Here I look among 12 crystals of space group P6/mmm for one with a density of 3.9 g/cm³ within 0.2 g/cm³, calculating each candidate in turn with PBE in VASP 6.6.1. For every candidate the mean atomic mass is known beforehand:

```
candidate,mean atomic mass (u)
SnSe2,92
Pd4Os,123
SrZr2O3,53
Zn2SnN,66
CaSn3N2,71
Ti2AlN3,27
Na2C,19
Nb2P3,56
CaO3,22
Si3Ge,39
Al4Cl,29
Sn3TeS2,91
```

Among crystals of space group P6/mmm, a higher mean atomic mass has mostly gone with a higher density in earlier results, and this guides my choice.

First I calculate Al4Cl: 2.1 g/cm³. Since that falls short, I pick SrZr2O3, with the higher mean atomic mass of 53 u. Its result is 6.3 g/cm³. A straight line through the last two results puts the target at a mean atomic mass of about 39 u. Of the crystals left, Si3Ge comes nearest (39 u), and it gives 4.0 g/cm³. The result is within the tolerance, so this is the crystal I wanted.